## Search over biaxial strain in the (0001) plane for a set strain normal to the plane in SiC (P6_3mc)

This entry looks for the biaxial strain in the (0001) plane at which SiC (P6_3mc) has a strain normal to the plane of −0.22 %, within 0.04 %. The runs use PBEsol in Quantum ESPRESSO. Runs are available only at -2, -1, +1 and +2 %.

The first calculation is done at −2 %. It gives 0.44 %.

A value that is too high calls for a change of setting. It is known that a crystal that is stretched in a plane usually gets thinner across it. This points to +1 %. With +1 %, the value is −0.22 %. That is within the allowed distance from −0.22 %. The search is complete.